### Search for a target maximum gap near the Fermi level among point defects in crystals that contain silicon

Among 9 point defects in crystals that contain silicon, one with a maximum gap near the Fermi level of 0.6 eV within 0.1 eV is sought. Each candidate is calculated separately using PBEsol in VASP. The table below lists the change in volume per atom of each candidate, taken from earlier calculations.

```
candidate  crystal structure                                                               defect  change in volume (%)
ScInSi2O7                 C2                                                              7.14% N                   0.9
Si7SnC8                  R3m                                                              12.5% N                  −1.0
SnSiO4                  Cmmm   N-doped, +0.8% biaxial strain in the (001) plane, cell of 24 atoms                   0.4
ScNbSi2O8              I-4m2                                           Ge-doped, cell of 36 atoms                   1.3
HfSiSn2O8               Cmmm                                            N-doped, cell of 24 atoms                   0.2
Si2GeN4                  R3m                                            O-doped, cell of 28 atoms                   1.5
TiSiC2                  P3m1  N-doped, −1.5% biaxial strain in the (0001) plane, cell of 32 atoms                  −0.5
SiO2                    C2/c                                                              12.5% N                   3.5
Zn2SiSnO6             P2_1/c                                           Al-doped, cell of 40 atoms                   1.1
```

The choice was guided by earlier results for point defects in crystals that contain silicon, in which a larger change in volume per atom mostly comes with a larger maximum gap near the Fermi level.

Starting with Al-doped Zn2SiSnO6, the calculated maximum gap near the Fermi level is 2.2 eV. The value is above the target, and Si7SnC8 with 12.5% N, with a smaller change in volume per atom of −1.0 %, is tried next. It gives 0.6 eV. This is the crystal being searched for, and the search ends after two runs.